For Ti3NbO8 (C2/m), the question is which share of Ti replaced by Hf brings the lattice parameter b to 6.419 Å within 0.020 Å. Calculations with PBE in SIESTA 5.4.2 were used to find out. It should be said that runs could only be carried out at 0, 33.3, 66.7 and 100 %, and no intermediate settings were considered.

At 66.7 %, the first calculation gives 6.297 Å. This is too low, and one run does not show which way to go, so a second run was made at 33.3 %. It gives 6.172 Å. A linear estimate based on the last two runs gives about 99 %. The nearest available setting is 100 %, and there the result is 6.418 Å. The result is within the tolerance of the target, so the search finished after three runs.